# Progress on adjusting shear strain between [0001] and [1-100] to bring the minimum direct gap of SiC (R3m) to a target value

For SiC (R3m), the task is to tune the shear strain between [0001] and [1-100] until the minimum direct gap is 2.587 eV, within 0.010 eV. Each setting is calculated with PBEsol in VASP. The setup allows runs at 0, +2.25, +4.5 and +6.75 % only, and nothing in between.

A first run at +2.25 % yields 2.781 eV. That is too high, and one run does not tell us which way to go, so we made a second run at +4.5 %. It gives 2.694 eV.

The last two runs define a straight line that crosses the target at about +7.3 %. At +6.75 %, the closest setting we can use, the result is 2.585 eV. That result falls inside the tolerance, and the search ends after three runs.

The following table gives every run from this report, listed in the order in which it was done.

| strain (%) | minimum direct gap (eV) |
|---|---|
| 2.25 | 2.781 |
| 4.5 | 2.694 |
| 6.75 | 2.585 |